Target mean nearest-neighbour distance in crystals of three elements: a candidate search

The search is for a crystal among 14 crystals of three elements whose mean nearest-neighbour distance is 2.05 Å within 0.04 Å. Calculations with PET-MAD-S 1.6 in UPET 0.3.1 are done for one candidate at a time.

Values of mean atomic mass are known in advance for all candidates and are shown below.

| candidate | mean atomic mass (u) |
|---|---|
| Ag12Sn3Sb (Fmm2) | 111 |
| RuOsAs4 (P2/m) | 98 |
| Al2CuAg (Pmm2) | 56 |
| LiMgC12 (P6/mmm) | 13 |
| VWB4 (Pmma) | 46 |
| Si10Ge5Pb (P1) | 53 |
| GaIn4As5 (Cm) | 90 |
| NaSiPb (P6_3/mmc) | 86 |
| TlAuPd2 (P4/mmm) | 154 |
| Li6AlIn5 (P3m1) | 54 |
| BaZrS3 (P6_3/mmc) | 65 |
| Al2B3P5 (Cm) | 24 |
| Pb2SbI (P4/mmm) | 166 |
| ZrSiGe2 (P3m1) | 66 |

The choice was guided by a trend seen in earlier results for crystals of three elements: a higher mean atomic mass mostly comes with a larger mean nearest-neighbour distance. A first calculation for RuOsAs4 yields 2.46 Å. To bring the result down, Al2CuAg was tried, having a lower mean atomic mass of 56 u. It gives 2.67 Å. The rule of thumb fails for Al2CuAg, whose result is further from the target. This shows that mean atomic mass is not the whole story, and the search continues. As the result is above the target, LiMgC12 was chosen next for its lower mean atomic mass (13 u). This gives 1.57 Å. A straight line through the last two results puts the target at a mean atomic mass of about 32 u. Of the remaining candidates, Al2B3P5 comes nearest (24 u), and it gives 2.05 Å. This is therefore the crystal that was being looked for, with the target of 2.05 Å met within tolerance.